A search among crystals of space group Cmmm for a given density of states near the Fermi level

This search covers 11 crystals of space group Cmmm. We seek a density of states near the Fermi level of 0.41 states/eV per atom within 0.01 states/eV per atom. Each candidate is calculated in turn with r2SCAN+rVV10 in VASP. Before these calculations, all structures had been relaxed with r2SCAN. The table lists the mean atomic mass of each candidate, which is already known.

| candidate | mean atomic mass (u) |
|---|---|
| TaSi | 104.5 |
| Y3ZrN4 | 51.7 |
| NiIr | 125.5 |
| Y3HfN4 | 62.7 |
| HfWSi4 | 79.1 |
| Al4CoPtRu2 | 70.5 |
| Ti4CN3 | 30.7 |
| NbSi3C4 | 28.2 |
| Y3TiN4 | 46.3 |
| YScGa2N4 | 41.2 |
| TaAl | 104.0 |

For crystals of space group Cmmm, mean atomic mass and density of states near the Fermi level mostly rise together in earlier results. A higher mean atomic mass therefore suggests a higher density of states near the Fermi level.

The search begins with NbSi3C4, which gives 0.19 states/eV per atom.

Below the target, the search moves to a higher mean atomic mass and takes Y3TiN4 (46.3 u). This gives 0.20 states/eV per atom.

Since the value is too low, we try Y3HfN4. Its mean atomic mass of 62.7 u is higher. The result is 0.14 states/eV per atom.

Y3HfN4 breaks the rule of thumb. Its result lies further from the target. Other factors besides mean atomic mass matter. The search continues. Since the value is too low, we try HfWSi4. Its mean atomic mass of 79.1 u is higher. The result is 0.30 states/eV per atom.

Below the target, the search moves to a higher mean atomic mass and takes TaAl (104.0 u). This gives 0.41 states/eV per atom.

The tolerance is met. The search is complete after five runs.